## Finding the biaxial strain in the (001) plane that gives Al2GaInN4 (Cm) the wanted band gap

The goal is a band gap of 1.82 eV for Al2GaInN4 (Cm), within 0.01 eV. We vary the biaxial strain in the (001) plane and calculate each setting with PBE+D3(BJ) in CP2K. We take the structures from an earlier relaxation with PBE. We pick the answer from -1.6, -0.8, 0, +0.8 and +1.6 %, because those are the only settings we can run.

We begin with 0 %, which gives 1.85 eV. The value is too high. With only one run we cannot tell the direction, so a second run at +1.6 % follows and gives 1.79 eV. A straight line through the last two points meets the target at roughly +0.80 %. At +0.8 %, the nearest setting, we get 1.82 eV. This lies within the tolerance, so the search stops here after three runs.

The following table collects the runs described above in the order in which they were carried out.

| strain (%) | band gap (eV) |
|---|---|
| 0 | 1.85 |
| 1.6 | 1.79 |
| 0.8 | 1.82 |